To establish the share of Pb replaced by Ag that gives Pb (fcc) a lattice parameter a of 4.31 Å, within 0.05 Å, a series of PBEsol calculations is run in CP2K 2026.2. Calculations are available only at 0, 25, 75 and 100 %.

At 0 %, the starting point, the calculation gives 5.03 Å. A value that is too high at the very edge of the range leaves only one direction open. Accordingly, 25 % is tried next, with a result of 4.81 Å. A linear estimate from the last two runs places the target at about 82 %. The run is made at 75 %, the nearest available setting, and gives 4.29 Å. The result meets the target of 4.31 Å within the tolerance, so the search stops after three runs.